## Finding the biaxial strain in the (001) plane at which In2IBr (Cm) has the desired volume per atom

At what biaxial strain in the (001) plane does the volume per atom of In2IBr (Cm) reach 31.203 Å³, within 0.060 Å³? This is determined by calculations with LDA in SIESTA. The available settings are limited to -2, -1, 0, +1 and +2 %, and no runs can be made at other values.

The search begins at 0 %, with a result of 31.491 Å³.

It is known that stretching a crystal usually gives it more volume. With the current value too high, this points to -1 % as the next setting, which gives 31.208 Å³. Since this is within the tolerance, the search is closed, having taken two runs in total.